The question is which of 13 crystals that contain phosphorus reaches a transverse speed of sound of 3.9 km/s, within 0.1 km/s. I compute the candidates one by one with PET-MAD-S 1.6 in UPET. Each candidate's mean atomic mass is known beforehand and appears below.

| candidate | structure | mean atomic mass (u) |
|---|---|---|
| Y3InP4 | Pm-3m | 63 |
| Al6InAs6P | Imm2 | 54 |
| Ga5SbAs3P | Cm | 73 |
| Al4InSb2P3 | Cm | 56 |
| MoAsP | Cm | 67 |
| Y4P2S3 | P-43m | 57 |
| W3PN2 | R32 | 102 |
| RuP2 | Pnnm | 54 |
| InBAsP | P-4m2 | 58 |
| Al4As3P | P-4m2 | 45 |
| GaB3P4 | Cm | 28 |
| GaAlP2 | P3m1 | 40 |
| GaAuAsP | R3m | 93 |

I chose candidates with this in mind: among crystals that contain phosphorus, earlier results show that the transverse speed of sound is mostly lower where the mean atomic mass is higher.

I start with MoAsP, whose transverse speed of sound comes out at 3.7 km/s. To bring the value up, I pick Y3InP4, with a lower mean atomic mass (63 u), and get 3.1 km/s. The result for Y3InP4 moved away from the target, against the rule of thumb, so the mean atomic mass is not all that counts. I continue the search. To bring the value up, I pick Al6InAs6P, with a lower mean atomic mass (54 u), and get 3.2 km/s. Too low, so next comes GaAlP2 with a lower mean atomic mass of 40 u, giving 3.9 km/s. This is the crystal I was looking for.